## Screening of crystals of space group R3m for a target value of minimum optical phonon frequency

Among 12 crystals of space group R3m, a crystal with a minimum optical phonon frequency of 58.8 cm⁻¹ ± 4.0 cm⁻¹ is sought. Candidates are calculated one after another using UPET 0.3.1 at the PET-OMat-S level. The table below lists the bulk modulus of the candidates, as determined in earlier calculations.

```
candidate     bulk modulus (GPa)
Ni3Ag4Mo                  135.16
TiMoHN                    247.15
Ga4InSb4As                 43.09
Ga3B2P5                    98.75
ZnGeAsP                    59.35
Mg4CdTeS4                  47.70
AlIn4As2P3                 57.06
Ga6InSb4As3                46.49
Mg2Be2TeSe3                48.93
NaSbSeS                    37.94
Al2In3Bi2As3               42.95
Zr2Ti2VN5                 248.61
```

Among crystals of space group R3m, a higher bulk modulus has mostly been found together with a higher minimum optical phonon frequency in earlier results, and the search is guided accordingly. Starting with AlIn4As2P3, a value of 34.0 cm⁻¹ was obtained. As the last result is too low, ZnGeAsP, with a higher bulk modulus (59.35 GPa), was calculated next and gave 56.7 cm⁻¹. The result lies within the tolerance, and the crystal is taken as the one that was looked for.